This entry records a search among 13 crystals that contain manganese for a maximum atomic spin moment of 2.74 μB, within 0.07 μB. I run r2SCAN in the unnamed code for one candidate at a time.

For reference, here is the volume per atom of every candidate from earlier calculations.

\begin{tabular}{lr}
\hline
candidate & volume per atom (Å³) \\
\hline
MnAu2 (I4/mmm) & 16.7 \\
BaMnF6 (R-3m) & 13.8 \\
MnFeNi6 (Cmmm) & 11.0 \\
Th2MnN3 (Immm) & 14.5 \\
MnCu4Sn (R3m) & 13.8 \\
Ba2VMnO6 (Pmm2) & 12.8 \\
ScMnO3 (R-3c) & 10.5 \\
Mn3AlNi4 (Im-3m) & 12.3 \\
MnPd3 (Cu3Au type) & 14.9 \\
MnCoPtGe (F-43m) & 13.7 \\
LiMn2O4 (spinel) & 9.4 \\
Li2MgMn3O8 (R-3m) & 9.8 \\
MnAg2N2 (P-3m1) & 11.9 \\
\hline
\end{tabular}

In earlier results for crystals that contain manganese, the volume per atom and the maximum atomic spin moment mostly rise together, with a larger volume per atom usually meaning a larger maximum atomic spin moment. This guides my choice.

1. The first candidate is MnFeNi6, and its maximum atomic spin moment comes out as 3.56 μB.
2. Too high, so I move to a smaller volume per atom and pick LiMn2O4 (9.4 Å³). The result is 2.14 μB.
3. Going by a straight line through the last two results, the target lies near a volume per atom of 10.1 Å³. The closest remaining candidate is Li2MgMn3O8, at 9.8 Å³, which gives 2.54 μB.
4. The value falls short, so the next candidate is ScMnO3, with the larger volume per atom of 10.5 Å³. I get 3.38 μB.

I am closing this search without a match. From the results so far and the rule that guided the search, the crystal I am looking for should have a volume per atom between 9.8 Å³ and 10.5 Å³, but none of the untried candidates falls in that range. The closest result was that of Li2MgMn3O8, at 2.54 μB.